Picking out a crystal of wanted formation energy from crystals of 5 elements

The goal is a formation energy of -0.390 eV/atom, within 0.090 eV/atom, among 11 crystals of 5 elements. Each candidate is calculated in turn, using r2SCAN in the unnamed plane-wave code. Earlier calculations give the volume per atom of each candidate, listed below.

<table>
<tr><th>candidate</th><th>volume per atom (Å³)</th></tr>
<tr><td>Al2In4SbAs3P2 (P1)</td><td>26.489</td></tr>
<tr><td>CsNaPdI2Br4 (I-4m2)</td><td>34.831</td></tr>
<tr><td>MgTiGeSnO6 (R3)</td><td>11.764</td></tr>
<tr><td>Ga2CuPSeS (C222_1)</td><td>20.183</td></tr>
<tr><td>BaCaTiRuO6 (Pmmm)</td><td>12.085</td></tr>
<tr><td>Ga2In2Bi2SbAs (R3m)</td><td>32.099</td></tr>
<tr><td>AlInCu2SeS3 (P1)</td><td>20.513</td></tr>
<tr><td>Mg3Zn2CdSe3S3 (P31m)</td><td>23.694</td></tr>
<tr><td>Y2ScCuAg2O6 (C2)</td><td>15.173</td></tr>
<tr><td>Nb3Ni3Si2GeSn (Pm)</td><td>15.624</td></tr>
<tr><td>Ca3LiMgB3N6 (R-3m)</td><td>11.985</td></tr>
</table>

Earlier results for crystals of 5 elements show that those with a larger volume per atom mostly have a higher formation energy. This guides the choice of candidates. For BaCaTiRuO6, the first candidate, the result is -2.678 eV/atom. With the result too low, we turn to Ga2In2Bi2SbAs, which has a larger volume per atom (32.099 Å³). Result: -0.098 eV/atom. Too high. Moving to a smaller volume per atom, we try Mg3Zn2CdSe3S3 (23.694 Å³) and get -1.229 eV/atom. Below target, so we choose a larger volume per atom. Al2In4SbAs3P2 (26.489 Å³) gives -0.421 eV/atom. This crystal is the one sought, so the search ends after four runs.